## Search for a specific maximum zone-centre phonon frequency without LO shift among crystals that contain molybdenum

The aim was to find, among 9 crystals that contain molybdenum, a crystal whose maximum zone-centre phonon frequency without LO shift is 321.7 cm⁻¹ to within 10.0 cm⁻¹. Each candidate was calculated separately using MACE-MPA-0 in MACE.

The table below gives the mean nearest-neighbour distance of the candidates, taken from earlier calculations.

```
candidate	structure	mean nearest-neighbour distance (Å)
Zr3Al2MoN2	P3m1	2.3842
AlWMoC	P3m1	2.3235
TaNiWMo	F-43m	2.7007
Zr2TiMo2N5	R-3m	2.2131
Ta5CoMo4	P4/mmm	2.7648
Ti3Al2Mo	P-3m1	2.7010
NbMoN2	Pmm2	2.1954
VCrMo2N4	P-3m1	2.1000
Zr2Ti2MoC5	R3m	2.2262
```

Earlier results for crystals that contain molybdenum show that those with a larger mean nearest-neighbour distance mostly have a lower maximum zone-centre phonon frequency without LO shift, and this is used to guide the choice of candidates.

For the first candidate, VCrMo2N4, the maximum zone-centre phonon frequency without LO shift comes out as 577.8 cm⁻¹. That is too high, so the next candidate should have a larger mean nearest-neighbour distance: Zr3Al2MoN2, at 2.3842 Å. It gave 446.6 cm⁻¹. A linear estimate from the last two points places the target near a mean nearest-neighbour distance of 2.6548 Å. The closest remaining candidate is TaNiWMo, at 2.7007 Å, which yielded 187.3 cm⁻¹. After three runs, the search has not found a suitable crystal. The results and the guiding rule place the wanted mean nearest-neighbour distance between 2.3842 Å and 2.7007 Å, yet no candidate left to try lies in that interval. The nearest value came from Zr3Al2MoN2, with 446.6 cm⁻¹.